## Screening of crystals that contain magnesium by formation energy

The aim is to identify which of 13 crystals that contain magnesium has a formation energy of -0.8237 eV/atom within 0.0800 eV/atom. Candidates are calculated one after another with PBE in GPAW 26.7.0. The mean atomic mass of each candidate is already known and is listed in the following table.

\begin{tabular}{lrr}
\hline
candidate & structure & mean atomic mass (u) \\
\hline
BaMgC2O6 & R-3m & 28 \\
MgCdMo2O8 & P2 & 38 \\
YMg2VO6 & Cc & 28 \\
MgCdCu2O4 & Pm & 41 \\
MgCd2Te3 & I-4m2 & 105 \\
MgVCu2O4 & P-6m2 & 33 \\
MgCuBiBr & P4/mmm & 94 \\
MgHfO3 & P4mm & 50 \\
MgCoO2 & R-3m & 29 \\
MgPbS2 & P4/mmm & 74 \\
MgCdCo2O4 & Pm & 40 \\
Mg4SiSnO8 & F-43m & 27 \\
Mg3Te2Se & C222 & 68 \\
\hline
\end{tabular}

Among crystals that contain magnesium, earlier results show that the formation energy is mostly higher where the mean atomic mass is higher. The candidates are chosen with this in mind. A first calculation is made for MgHfO3, yielding -2.8029 eV/atom. The last result falls short of the target. A candidate with a higher mean atomic mass is therefore calculated: MgCd2Te3 (105 u), which yields -0.5983 eV/atom. From the last two results, a linear estimate points to a mean atomic mass of roughly 99 u. Among those left, MgCuBiBr is closest with 94 u. It returns -0.1393 eV/atom. The result for MgCuBiBr moved away from the target, contrary to the rule of thumb, which shows that the mean atomic mass is not the only factor. The search is continued. A lower mean atomic mass is sought in the next candidate because the last result lies above the target. This leads to MgPbS2, with 74 u, which gives -0.8246 eV/atom. With this result inside the tolerance, the crystal is identified as the one sought, after four runs.